SiO2 (rutile): setting the pressure by adjusting the biaxial strain in the plane normal to [001]

The question was at which biaxial strain in the plane normal to [001] the pressure of SiO2 (rutile) reaches 2.0 GPa, to within 0.6 GPa. I've tried to answer it with LDA calculations in the unnamed plane-wave code. The calculations can only be run at -3, -2.4, -1.8, -1.2 and -0.6 %.

The first run, at -1.8 %, gave 7.6 GPa. Because stretching a crystal lowers the pressure in it, a value that is too high tells you which side of the range to search. I therefore went to -0.6 % and got 2.4 GPa. That falls within the tolerance, so no further runs were needed.